Progress on screening crystals of space group Cm by volume per atom

This search goes through 11 crystals of space group Cm looking for a volume per atom of 33.87 Å³, within 0.30 Å³. We run Stillinger-Weber in LAMMPS on one candidate at a time.

Below is the mean atomic mass for every candidate, known before the search starts.

```
candidate      mean atomic mass (u)
ZnCd3HgS5                     76.35
Zn3Cd3Te5S                   100.29
HgCdTe2                      142.05
Zn3CdHgTe5                   114.71
Zn2HgSeS2                     79.07
Zn5HgTe5S                     99.80
Zn5CdSe3S3                    64.37
Hg2TeS                       140.21
Cd4Te2SeS                    101.98
Zn2CdHgTe4                   119.27
Zn3Cd3TeSe3S2                 80.17
```

Among crystals of space group Cm, a higher mean atomic mass has mostly gone with a larger volume per atom in earlier results, so that is our guide here. The search opens with Zn2CdHgTe4. Its volume per atom is 30.95 Å³. To bring the value up to the target, we chose a crystal with a higher mean atomic mass, namely Hg2TeS at 140.21 u. The result is 29.03 Å³. The rule of thumb did not hold for Hg2TeS, whose result is further from the target. Other factors besides the mean atomic mass play a part, so we keep going. Since we fell short, the next candidate is HgCdTe2, whose mean atomic mass is higher at 142.05 u. It comes out at 33.84 Å³. This crystal meets the target of 33.87 Å³, which completes the search.